This brief records a search for the strain along [001] under uniaxial stress that brings the density of SnPbTeSe (P4/mmm) to 6.861 g/cm³, to within 0.020 g/cm³, using PBE as implemented in CP2K. Results can be obtained at -1.5, 0, +1.5 and +3 %. Intermediate or additional settings are not available.

The run at 0 % returns 6.909 g/cm³. At this stage the result is too high. It is known that stretching a crystal usually lowers its density. The search therefore moves to +1.5 %, where the value is 6.822 g/cm³. The results for the adjacent settings 0 % and +1.5 % enclose the target of 6.861 g/cm³, yet both lie outside the tolerance. The search thus ends without a match. The better of the two is +1.5 %, at 6.822 g/cm³. Linear interpolation between the results indicates a crossing at about +0.8 %.